Here the task is to tune the biaxial strain in the (001) plane until the volume per atom of Ni3Pd2PtSi3 (Pm) is 13.004 Å³, within 0.020 Å³. The runs are done with PBE in Quantum ESPRESSO. In this exercise, calculations are limited to -2, -1, 0, +1 and +2 %.

The calculation at 0 % comes out at 13.182 Å³. At this point the result is too high, and stretching a crystal usually gives it more volume. The search therefore continues with -1 %, which yields 13.089 Å³.

From a straight line through the last two points, the target should lie near -1.9 %. The closest setting we can use is -2 %, and there the result is 12.995 Å³. This lies within the tolerance of the target, so no further runs are needed.

Here are all of these runs together, in the order we carried them out.

| strain (%) | volume per atom (Å³) |
|---|---|
| 0 | 13.182 |
| -1 | 13.089 |
| -2 | 12.995 |